## Searching among crystals that contain silicon for a given band gap

Our task is to find, among 12 crystals that contain silicon, a crystal whose band gap is 6.7 eV, within 0.2 eV. Each candidate is calculated in turn with r2SCAN+D3(BJ), using GPAW. Before these calculations, the structures were relaxed with a different method, PBE.

Before any calculation, we already know the mean atomic mass of each candidate, as listed below.

```
candidate  structure  mean atomic mass (u)
Si5GeC6         P3m1                 23.76
Si2GeO6           C2                 24.98
Si2GeO6         C222                 24.98
Si2CO6          C222                 18.24
SiO2          P3_121                 20.03
Si3N4          Fd-3m                 20.04
SnSiO4          Cmmm                 35.13
Si3P4          I-43d                 29.74
ZnSiCl6          R-3                 38.27
SiO2          P3_221                 20.03
SiTeO4          Cmmm                 36.61
SiGeSnO6          P1                 35.05
```

A useful guide comes from earlier results for crystals that contain silicon. Those with a higher mean atomic mass mostly have a smaller band gap, so we pick candidates with this in mind.

Starting with ZnSiCl6, we obtain 2.7 eV. The value lies below the target. Moving to a lower mean atomic mass, we calculate Si2GeO6 (C222), whose mean atomic mass is 24.98 u, and get 5.2 eV. Since we are below the target, we choose a crystal with a lower mean atomic mass. Si3N4, at 20.04 u, gives 4.0 eV. Here the rule of thumb fails: the result for Si3N4 moved away from the target. The mean atomic mass alone does not fix the outcome, and we keep searching. We fall short of the target, so the next candidate is Si2CO6, with a lower mean atomic mass of 18.24 u. Its result is 6.6 eV. This is the crystal we were looking for, and the search ends here after four runs.